The aim was to identify, among 9 crystals of the Cu3Au type, a crystal whose shear modulus is 17 GPa to within 2 GPa, with each candidate calculated in turn by PET-OMat-S in UPET 0.3.1.

The following table collects the volumes per atom of the candidates, which are known from earlier calculations.

| candidate | volume per atom (Å³) |
|---|---|
| Ni3Sn | 12.902 |
| CaAg3 | 21.383 |
| La3In | 32.649 |
| Fe3Ge | 11.992 |
| LuAl3 | 18.605 |
| Pt3Pb | 17.585 |
| Co3Ir | 11.839 |
| Pd3Ge | 15.184 |
| Pd3Sn | 16.476 |

The choice among the candidates is guided by earlier results for crystals of the Cu3Au type, in which a larger volume per atom mostly came with a lower shear modulus. The search starts with LuAl3, which yields a shear modulus of 63 GPa. As the result is too high, La3In was taken next because of its larger volume per atom, 32.649 Å³, and it gives 16 GPa. This matches the target of 17 GPa within the tolerance, so this crystal is the one in question.